Dependence of the volume per atom of Sn2SeS (Pmm2) on biaxial strain in the (001) plane

For Sn2SeS (Pmm2), the biaxial strain in the (001) plane is sought that gives a volume per atom of 27.5 Å³ to within 0.1 Å³. Each setting is evaluated with PBE in SIESTA. Runs can be carried out at -2, -1, 0, +1 and +2 %, and at no other settings.

The first run, at +2 %, gives 27.9 Å³. As the result is too high and stretching a crystal usually gives it more volume, the search moves to +1 %. That run gives 27.5 Å³. The result is close enough to the target value of 27.5 Å³, so the search ends after two runs.